Which of 16 crystals that contain arsenic gives a shear modulus of 26 GPa? We accept results within 2 GPa. Calculations use PET-OMat-S in UPET, one candidate at a time. The volume per atom of every candidate is already known from earlier calculations. Here they are.

```
candidate      structure  volume per atom (Å³)
Al2SbAs             P3m1                26.790
Ta2Nb2Sb3As4P         Cm                19.864
Sr3As2              Immm                40.816
In7As5P2             R3m                28.721
Zn3Ga3SbAs2S3         Cm                23.157
Al3GaSb2As2         Amm2                26.793
Nb2GaAsS4          P-3m1                19.950
K4CuAs2             R-3m                36.341
Al2GaInSb2As2         Pm                28.275
AlGa5Sb3As2P          Pm                26.266
In6SbAs2P3            Cm                24.597
Al5InAs5P             Cm                23.948
Sc4AsP3            Pm-3m                19.289
Ca6Ag6As5P           P-6                21.585
Al3Ga2InAsP5          Cm                22.176
CsCu4As3          P4/mmm                21.050
```

In earlier results for crystals that contain arsenic, candidates whose volume per atom is larger mostly have a shear modulus that is lower. We rely on this when choosing.

1. First up is Al2GaInSb2As2, with a shear modulus of 29 GPa.
2. The result is above the target. The next candidate should have a larger volume per atom. We take In7As5P2, whose volume per atom is 28.721 Å³, and get 27 GPa.

This is the crystal the search was after. It took two runs to find it.